We look for a density of 5.7 g/cm³, within 0.3 g/cm³, among 14 crystals of space group Cmmm. The candidates are calculated one after the other with PBEsol, run in VASP 6.6.1.

The table below gives the mean atomic mass of each candidate, which is known in advance.

| candidate | mean atomic mass (u) |
|---|---|
| Bi4TeSeO4 | 110.65 |
| Cr2S3O3 | 31.02 |
| Y2AlGaN4 | 41.32 |
| RuMo3Si8 | 51.13 |
| ZnCuF4 | 34.15 |
| TiSi | 37.98 |
| Zr2TiNbN4 | 47.41 |
| NbAl | 59.94 |
| Fe9NiSn2 | 66.56 |
| CuAu3 | 163.61 |
| La4MgZnO8 | 55.24 |
| Mg2TiB6 | 17.93 |
| BaCa2Ti3O9 | 33.67 |
| GaCo2 | 62.53 |

For crystals of space group Cmmm, earlier results suggest a pattern. Where the mean atomic mass is higher, the density is mostly higher as well. We let this guide the search.

Our first calculation is for CuAu3. The density is 17.2 g/cm³.

We are above the target, so the next crystal should have a lower mean atomic mass. Zr2TiNbN4 fits, with 47.41 u, and gives 7.2 g/cm³.

Following the straight line through the last two results leads to a mean atomic mass near 29.98 u. The best match left is Cr2S3O3, at 31.02 u. Its value is 3.2 g/cm³.

From the last two points, a straight line gives a mean atomic mass of about 41.26 u for the target. We pick Y2AlGaN4, whose mean atomic mass of 41.32 u is nearest, and obtain 5.6 g/cm³.

That value is near enough to the target, and we stop here with this crystal.